This memo records a search for the biaxial strain in its plane at which Sn2TeS (single layer) reaches a band gap of 1.141 eV, give or take 0.020 eV. All runs use LAK in VASP 6.6.1. The settings open to me are 0, +1, +2 and +4 %. Nothing in between can be run.

At 0 % the result is 0.834 eV. I began at one end of the available settings. The value was too low, so the only settings left to try were on one side, and I continued with +2 %. It gave 1.003 eV. The straight line through the last two results meets the target at about +3.6 %. At +4 %, the closest setting, the result is 1.149 eV. This is close enough to the target of 1.141 eV, and the search ends after three runs.